Finding the biaxial strain in its plane that gives Hf3TeS5 (single layer) the wanted minimum direct gap

This memo records a search for the biaxial strain in its plane at which Hf3TeS5 (single layer) reaches a minimum direct gap of 1.662 eV, give or take 0.010 eV. All runs use PBEsol in Quantum ESPRESSO. The geometries come from an earlier relaxation with PBE. My runs are limited to 0, +1.5, +3 and +6 %.

Starting point: 0 %, with a result of 1.421 eV. I began at one end of the available settings. The value was too low, so the only settings left to try were on one side, and I continued with +3 %. It gave 1.569 eV. A straight line through the last two runs reaches the target at about +4.9 %. The nearest available setting is +6 %, which gives 1.660 eV. That meets the target within tolerance. I ended the search after three runs.